We search 17 crystals of space group Cm for a volume per atom of 23.38 Å³, allowing 0.70 Å³. One candidate at a time is calculated with MACE-MPA-0 in MACE 0.3.16.

The mean atomic mass of each candidate is already known and is listed below.

| candidate | mean atomic mass (u) |
|---|---|
| Al3B3AsN5 | 22 |
| Pt2Pb3SeS4 | 122 |
| Nb3VN5 | 44 |
| TaNbN | 96 |
| CoNiSnS4 | 52 |
| AlIn5As2P4 | 73 |
| Al3Ga4As7 | 63 |
| InB5N6 | 21 |
| Ge2Sn2Te3Se | 106 |
| AlGa5N6 | 38 |
| Mg3Zn4O7 | 32 |
| LaY2Sc3O9 | 40 |
| CdCoSe2 | 82 |
| AlGa2In3Sb6 | 103 |
| Hf3Ta5C5 | 115 |
| La4TeS3O4 | 70 |
| AlGaIn2Se6 | 80 |

Guide for the search: in earlier results for crystals of space group Cm, a higher mean atomic mass mostly came with a larger volume per atom.

1. We start with AlGa2In3Sb6 and obtain 32.84 Å³.
2. Too high, so we move to a lower mean atomic mass. For Al3Ga4As7, with 63 u, the result is 23.53 Å³.

That meets the tolerance. The search ends here after two runs.